At which thickness of a film with (110) faces does the mean nearest-neighbour distance of CdO (zinc blende) reach 2.1163 Å, within 0.0030 Å? Calculations with PBEsol in GPAW answer this. Calculations can be done at 3.6, 5.4, 7.2 and 9 Å and at no other setting.

Starting at 5.4 Å, the result is 2.0995 Å. Too low as it stands, the result leaves the direction open, so a second run is made at 7.2 Å, giving 2.1181 Å. The result lies close enough to 2.1163 Å, so the search stops after two runs.